# Pressure as a handle on the mean nearest-neighbour distance of Ni2SiGe (P2_1/m)

I looked for the pressure that brings the mean nearest-neighbour distance of Ni2SiGe (P2_1/m) to 2.301 Å, within 0.001 Å, using PW91 in SIESTA. The calculations can only be done at 0, 2.5, 5 and 7.5 GPa. Any answer has to come from that set.

The first run, at 2.5 GPa, gives 2.317 Å. The value so far is too high. Since pressure usually brings the atoms closer together, the next setting to try is 7.5 GPa, which gave 2.301 Å. This one is inside the tolerance, which ends the search.